# Locating a crystal with a chosen density of states near the Fermi level among crystals of space group P-6m2

Among 13 crystals of space group P-6m2, we seek one whose density of states near the Fermi level equals 0.56 states/eV per atom within 0.03 states/eV per atom. The density of states near the Fermi level is computed with r2SCAN in Quantum ESPRESSO 7.5, for a single candidate per run. The crystal structures had been relaxed with PBE+D3(BJ) before these calculations.

Each candidate is listed below with its mean atomic mass, which is known in advance.

```
candidate,mean atomic mass (u)
ReWS4,83.05
NbMnS4,46.01
VWS4,60.50
AlPN2,21.49
TaWS4,82.17
NbWS4,67.50
PtWS4,84.53
VReS4,60.90
TaMoS4,67.52
VMoS4,45.86
NbFeS4,46.17
WMoP2Br2,83.59
ReMoP2Br2,83.99
```

The choice is guided by earlier results for crystals of space group P-6m2. In those, crystals with a higher mean atomic mass mostly show a higher density of states near the Fermi level.

1. The first calculation, for AlPN2, gives 0.36 states/eV per atom.
2. Too low. The next candidate should have a higher mean atomic mass, so we take VMoS4, whose mean atomic mass is 45.86 u. Result: 0.09 states/eV per atom.
3. VMoS4 does not follow the rule of thumb: its result lies further from the target. This shows that the mean atomic mass is not all that matters. The search continues. Since we are below the target, we move to a higher mean atomic mass. ReMoP2Br2, at 83.99 u, gives 0.56 states/eV per atom.

This value matches the target of 0.56 states/eV per atom, so the crystal is the one sought, and we stop here.